The search covers 13 crystals of space group P4/nmm. The target is an effective electron mass of 0.32 mₑ with a tolerance of 0.02 mₑ, and each candidate is calculated singly with rev-vdW-DF2 in VASP.

The table below lists the band gap for each candidate. These values come from earlier calculations.

| candidate | band gap (eV) |
|---|---|
| BaSnO2 | 1.69 |
| SrGeCl4 | 3.04 |
| CdPbO2 | 1.21 |
| TlF | 2.88 |
| BiBrO | 2.12 |
| BiIO | 1.49 |
| GeO | 1.07 |
| Pb2SeS | 0.33 |
| SnPbO2 | 0.69 |
| CdGeO2 | 1.32 |
| CaSnCl4 | 2.81 |
| SrO | 3.20 |
| CaGeCl4 | 2.97 |

In crystals of space group P4/nmm, the effective electron mass has mostly increased with the band gap in earlier results. The search relies on this tendency when choosing candidates.

1. The first candidate is CdGeO2. Its effective electron mass comes out as 0.56 mₑ.
2. Too high a value calls for a smaller band gap. The candidate Pb2SeS, with 0.33 eV, is calculated next and gives 0.13 mₑ.
3. Fitting a straight line through the last two results points to a band gap of about 0.77 eV. SnPbO2 is the closest candidate left, at 0.69 eV, and gives 0.31 mₑ.

This crystal meets the target of 0.32 mₑ within the tolerance. Three runs were needed in total.